Determination of the biaxial strain in the (100) plane that gives CdHgS2 (Pmm2) the required volume per atom

The question addressed here is which biaxial strain in the (100) plane gives CdHgS2 (Pmm2) a volume per atom of 25.8 Å³, with a tolerance of 0.1 Å³. The answer is obtained from PET-OMat-S calculations in UPET. Runs can be carried out at -3, -2, -1 and 0 % only.

A first calculation is carried out at 0 %. It gives 26.6 Å³.

At this stage the result is too high. It is known that stretching a crystal usually gives it more volume. The search therefore moves to -2 %, where the calculated value is 26.0 Å³.

A linear estimate based on the last two results places the target near -2.7 %. The run is made at the closest available setting, -3 %, and yields 25.7 Å³.

This value agrees with the target of 25.8 Å³ within the tolerance, so no further run is required.